A target density among crystals that contain titanium

For 9 crystals that contain titanium, the density is calculated with r2SCAN+rVV10 in VASP, candidate by candidate, until one reaches 4.1 g/cm³ within 0.1 g/cm³. For all candidates, the mean atomic mass is known beforehand:

| candidate | mean atomic mass (u) |
|---|---|
| TiTaO4 (R-3m) | 48.8 |
| ZrHfTi2O8 (P422) | 41.1 |
| ZrTiGe2O8 (I-4m2) | 34.4 |
| TiSnTe4 (P-3m1) | 112.8 |
| Ti3WSi4 (Pmmm) | 55.0 |
| Ba2TiTaO6 (Fm-3m) | 59.9 |
| TiGeO3 (cubic perovskite) | 33.7 |
| TiVSi4 (F222) | 35.2 |
| TiAl3 (I4/mmm) | 32.2 |

In crystals that contain titanium, the density is mostly higher when the mean atomic mass is higher, as earlier results show. The search uses this trend to pick candidates. For ZrHfTi2O8, the first candidate, the result is 6.6 g/cm³. The result is too high, so the next candidate has a lower mean atomic mass: TiGeO3 (cubic perovskite), with 33.7 u. It gives 4.9 g/cm³. The result lies above the target. Next is TiAl3, whose mean atomic mass of 32.2 u is lower, and the calculation gives 3.4 g/cm³. The search ends without a match. Based on the results so far and the rule that guided the search, the wanted crystal should have a mean atomic mass between 32.2 u and 33.7 u, but none of the untried candidates falls in this range. The closest result came from TiAl3, with 3.4 g/cm³.